How to search sheets that contain molybdenum for a target density of states near the Fermi level

Which of these 12 sheets that contain molybdenum has a density of states near the Fermi level of 0.35 states/eV per atom, to within 0.01 states/eV per atom? To find out, we calculate the density of states near the Fermi level for one candidate at a time, using PBE+D3(BJ) in GPAW. For each candidate, the mean nearest-neighbour distance is already known from earlier calculations. The table that follows lists them.

```
candidate             form  mean nearest-neighbour distance (Å)
WMoTe2S2      single layer                               2.5293
WMo3Te7Se         2 layers                               2.7027
Nb2Mo2Te5Se3  single layer                               2.6753
Ta2Mo2Te5Se3  single layer                               2.6774
Mo3SnS8       single layer                               2.4134
Mo3SnSe8      single layer                               2.5792
ReMoSe4       single layer                               2.5155
MoSnS4        single layer                               2.4526
ZrMoTe2Se2        2 layers                               2.6551
WMoTe4            2 layers                               2.7342
MoTe2             2 layers                               2.7248
V2Mo2Te5Se3   single layer                               2.6201
```

Earlier results for sheets that contain molybdenum show that those with a larger mean nearest-neighbour distance mostly have a lower density of states near the Fermi level. We can use this to guide our choice among the candidates. The first candidate is Mo3SnSe8. Its density of states near the Fermi level comes out as 0.32 states/eV per atom. Since the value is too low, a crystal with a smaller mean nearest-neighbour distance is chosen next. This is WMoTe2S2, with 2.5293 Å, and it gives 0.35 states/eV per atom. This matches the target of 0.35 states/eV per atom, so this crystal is the one we were looking for. The search took two runs.